Goal: a mean nearest-neighbour distance of 1.845 Å for Mg2SiGeN4 (Pc), within 0.001 Å, by adjusting the pressure. All runs use SevenNet-0 in SevenNet. Runs are possible at 0, 2.5, 5 and 10 GPa, and at no settings outside this list.

At 0 GPa, the first calculation yields 1.854 Å. So far the result has been too high. Pressure usually brings the atoms closer together, which is why I chose 5 GPa for the next run. The result was 1.839 Å. From the last two runs, a linear estimate gives roughly 3.0 GPa. I use 2.5 GPa, as close as the settings allow, and get 1.846 Å. That is within the tolerance, so the search stops here.